**Crystals of the CsCl type screened for a target density**

Among 13 crystals of the CsCl type, which one has a density of 2.0 g/cm³, within 0.3 g/cm³? To answer this, we calculate the density with LDA in the unnamed code, one candidate after another. For every candidate, the mean atomic mass is already known. The table lists it.

| candidate | mean atomic mass (u) |
|---|---|
| AlNi | 42.8 |
| AlCo | 43.0 |
| AlRh | 64.9 |
| VRu | 76.0 |
| BiSb | 165.4 |
| AlIr | 109.6 |
| AlOs | 108.6 |
| HfPd | 142.5 |
| AlCu | 45.3 |
| NaAl | 25.0 |
| ZnNi | 62.0 |
| PbTe | 167.4 |
| BeCo | 34.0 |

We draw on earlier results for crystals of the CsCl type. In these, a higher mean atomic mass usually comes with a higher density. The search is guided accordingly. A first calculation, for AlRh, gives a density of 8.4 g/cm³. The result lies above the target. We therefore turn to a crystal with a lower mean atomic mass: BeCo, at 34.0 u. Its value is 6.9 g/cm³. The value is too high. A lower mean atomic mass is called for, so NaAl comes next (25.0 u). The result is 1.9 g/cm³. The result matches the target of 2.0 g/cm³. This crystal is the one sought.